Among 15 crystals of space group P6/mmm, the one sought has a volume per atom of 23.39 Å³, allowing 0.50 Å³. Its volume per atom is obtained candidate by candidate with AM05 in VASP 6.6.1.

The mean atomic mass of each candidate is already known:

```
candidate  mean atomic mass (u)
NiGe                      65.66
In2Ni3Ag                  85.60
YPt5                     177.38
In2Ni3Sn                  87.40
Hg                       200.59
In2Ni3Au                 100.45
VB2                       24.19
AlP2                      29.64
LaGa2                     92.79
YCo5                      63.93
LaCu5                     76.11
YZn5                      69.30
HfB2                      66.70
LaIr3Ge2                 143.47
LaAu2                    177.62
```

Earlier results for crystals of space group P6/mmm show that those with a higher mean atomic mass mostly have a larger volume per atom. This guides the choice among the candidates. For YPt5, the first candidate, the calculation gives 17.61 Å³. The value is below the target. A candidate with a higher mean atomic mass, Hg at 200.59 u, gives 25.07 Å³. Linear estimate: a mean atomic mass near 195.36 u. The closest remaining candidate is LaAu2, at 177.62 u, with a result of 23.11 Å³. Here the crystal that was looked for is found, and no further candidates are needed.